**What biaxial strain in the (001) plane gives SiGe3 (P2_1/m) the strain normal to the plane we are after**

We set out to find which biaxial strain in the (001) plane gives SiGe3 (P2_1/m) a strain normal to the plane of 3.26 %, within 0.30 %, by calculating with CHGNet 0.3.0 in the chgnet package. Only certain settings are open to the calculations here, namely -2, -1, +1 and +2 %.

Starting at +1 %, we obtain -1.41 %. So far the value is too low. Since a crystal that is stretched in a plane usually gets thinner across it, the next setting to try is -1 %, which gives 1.55 %. On a straight line through the last two points, the target falls at about -2.2 %. The closest setting we can use is -2 %, and it yields 3.17 %. That lies within the tolerance, and no further runs are needed.